I want to find, among 12 films that contain bromine, one with an electron affinity of 4.0 eV, within 0.1 eV. I compute the candidates one after another with PBEsol in VASP 6.6.1. Known values of the band gap, from earlier calculations, for each candidate:

| candidate | crystal structure | film | band gap (eV) |
|---|---|---|---|
| LiBr(10-10) | wurtzite | 10.7 Å | 4.87 |
| Li2IBr(11-20) | – | 8 Å, I at the surface | 4.54 |
| Hg2PBr(11-20) | R3m | 6.4 Å | 1.68 |
| AgBr(110) | rock salt | 14.0 Å | 0.58 |
| Sc2BiSeBrO3(101) | – | 7 Å, Se at the surface | 2.58 |
| CsKBr2(11-20) | – | 7 Å, Cs at the surface | 3.87 |
| Li2Ag2BrCl3(11-20) | R3m | 9.5 Å | 2.31 |
| CaCdAsBr(11-20) | P-6m2 | 9.6 Å | 1.50 |
| Sc2BiBrO4(101) | P4/mmm | 3.6 Å | 2.39 |
| CsRbSiI5Br(010) | Imm2 | 7.9 Å | 0.68 |
| KBrF6(11-20) | R-3 | 7.6 Å | 3.88 |
| Cs2PtI2Br4(110) | – | 8 Å, I at the surface | 0.88 |

For films that contain bromine, earlier results show the band gap and the electron affinity mostly moving in opposite directions: a larger band gap, a smaller electron affinity. I choose the candidates with this in mind. I begin with Sc2BiBrO4(101) and obtain an electron affinity of 3.4 eV. Too low. The next candidate has a smaller band gap: Hg2PBr(11-20) (1.68 eV). The result is 4.0 eV. The result is close enough to 4.0 eV, so this crystal is my answer.